This entry searches 12 films that contain bismuth for an ionisation energy of 4.26 eV, allowing a deviation of 0.20 eV. Each candidate is calculated separately with HSE06@PBE in GPAW. These calculations start from structures that had been relaxed with PBE.

For each of the candidates, the band gap is already known from previous calculations and is shown below.

```
candidate            crystal structure                    film  band gap (eV)
BaLiBi(10-10)                    P-62m                   7.3 Å          0.855
Bi2Se3(100)                       Pnma                   5.8 Å          1.569
NaBiSeS(11-20)                     R3m                   4.1 Å          2.893
AlBiO3(100)                       C2/m                  11.8 Å          3.661
Bi2Sb2Te3Se3(010)                   Cm                   4.2 Å          2.378
Al4Ga6Bi5Sb5(11-20)                  –  9 Å, Bi at the surface          1.008
TaBiO4(110)                   I4_1/amd                  10.6 Å          4.387
CsBiF6(11-20)                      R-3                   4.1 Å          5.324
In2BiSb(110)                         –  9 Å, Bi at the surface          0.980
Al2GaBiO6(0001)                      –  9 Å, Bi at the surface          4.730
NaBiS2(100)                       Fdd2                  10.2 Å          1.506
SrMg2Bi2(11-20)                  P-3m1                   9.7 Å          1.173
```

The choice follows a trend seen in earlier results for films that contain bismuth, in which a larger band gap mostly goes with a higher ionisation energy. Bi2Sb2Te3Se3(010) is calculated first and gives 5.63 eV. Being too high, this result points to a crystal with a smaller band gap. The choice falls on SrMg2Bi2(11-20) (1.173 eV), which yields 4.34 eV. This crystal therefore meets the requirement, and the search ends.